## The biaxial strain in the (11-20) plane at which Te (P3_121) reaches the wanted in-plane stress

Our aim was to tune the biaxial strain in the (11-20) plane until the in-plane stress of Te (P3_121) came within 0.10 GPa of 0.55 GPa. All runs were done in VASP with PBE+D3(BJ). The calculations could be done at -1.5, -0.75, +0.75 and +1.5 % only.

At -1.5 %, the result is -1.41 GPa. Since more stretching needs more tensile stress and our value was too low, it made sense to try +0.75 % next. That run gave 0.61 GPa. This is close enough to 0.55 GPa, and we are done after two runs.